We want the mean nearest-neighbour distance of CsO (Immm) to be 2.225 Å, within 0.003 Å. The question is which share of Cs replaced by Rb gives this. Calculations with PBE+D3(BJ) in the unnamed code answer it. The runs can be done at 0, 16.7, 50, 83.3 and 100 %. No other settings are possible.

Start with 16.7 %. The calculation returns 2.213 Å. The value is below the target. We do not yet know the direction. A second run at 0 % gives 2.227 Å. That is within the tolerance, and no further run is needed.